The aim is a Young's modulus of 19 GPa, within 3 GPa, among 12 crystals that contain zinc. Each candidate gets its own PBE+D3(BJ) calculation in VASP.

From earlier runs, the mean nearest-neighbour distance of each candidate is as follows.

\begin{tabular}{lr}
\hline
candidate & mean nearest-neighbour distance (Å) \\
\hline
MgZnBr4 (P2/m) & 2.64 \\
Mg2ZnCl6 (C2/m) & 2.48 \\
MgZnBr4 (C2/m) & 2.64 \\
MgZnCl4 (P2/m) & 2.48 \\
ZnHgI4 (P-4m2) & 2.74 \\
Zn3Te2Se (P3m1) & 2.54 \\
ZnCl2 (P4\_2/nmc) & 2.29 \\
Zn2SO4 (P2/c) & 1.67 \\
ZnTe (zinc blende) & 2.64 \\
ZnO (zinc blende) & 1.99 \\
ZnO (rock salt) & 2.15 \\
ZnCl2 (R-3m) & 2.47 \\
\hline
\end{tabular}

Guiding the choice: in earlier results for crystals that contain zinc, those with a larger mean nearest-neighbour distance mostly had a lower Young's modulus. For ZnCl2 (P4_2/nmc), the first candidate, the calculated Young's modulus is 23 GPa. With the value too high, ZnCl2 (R-3m) comes next for its larger mean nearest-neighbour distance of 2.47 Å, and it gives 32 GPa. This goes the wrong way, with ZnCl2 (R-3m) further from the target than the previous candidate. More than mean nearest-neighbour distance matters here, and the search carries on. With the value too high, Zn3Te2Se comes next for its larger mean nearest-neighbour distance of 2.54 Å, and it gives 62 GPa. Zn3Te2Se moves the value away from the target, contrary to the rule of thumb. The mean nearest-neighbour distance alone does not decide the outcome, so the search continues. With the value too high, ZnHgI4 comes next for its larger mean nearest-neighbour distance of 2.74 Å, and it gives 17 GPa. Close enough to 19 GPa. This crystal is the one, found after four runs.